Share of P replaced by Sb as a handle on the density of BP (zinc blende)

We look for the share of P replaced by Sb at which BP (zinc blende) has a density of 5.6 g/cm³, within 0.2 g/cm³, using PBE in VASP. We can run the calculations at 0, 25, 50, 75 and 100 %, and at no other settings.

At 0 %, the first result is 3.0 g/cm³.

An extreme setting was used first, and the result was too low. The remaining candidates all lie on one side of it. Next is 25 %, with a result of 4.0 g/cm³.

A straight line through the two latest results hits the target at about 65 %. The closest setting is 75 %, with a result of 5.5 g/cm³.

That is close enough to the target of 5.6 g/cm³, and the search stops.